This search concerns Zr2N (rutile): which strain along [001] under uniaxial stress gives a density of 6.91 g/cm³, within 0.01 g/cm³? Each run is a PBEsol calculation in VASP. The settings available for the runs are 0, +1.2, +2.4 and +3.6 %, and no others.

The first run, at +1.2 %, gives 6.86 g/cm³. Our value is too low, and stretching a crystal usually lowers its density. The search therefore moves to 0 %, where we get 6.91 g/cm³. The result matches the target within the tolerance, so we stop here.